We look for the strain along [010] under uniaxial stress at which Li3VO4 (Pmn2_1) has a volume per atom of 10.79 Å³, within 0.01 Å³, using PBE calculations in Quantum ESPRESSO. Calculations are available only at the following settings: -1.6, -0.8, 0, +0.8 and +1.6 %.

The first run, at 0 %, gives 10.87 Å³.

So far the result is too high. It is known that stretching a crystal usually gives it more volume. The search therefore continues with -0.8 % and obtains 10.83 Å³.

A straight line through the last two runs reaches the target at about -1.60 %. The nearest available setting is -1.6 %, which gives 10.79 Å³.

That falls within the tolerance, which ends the search. It took three runs in total.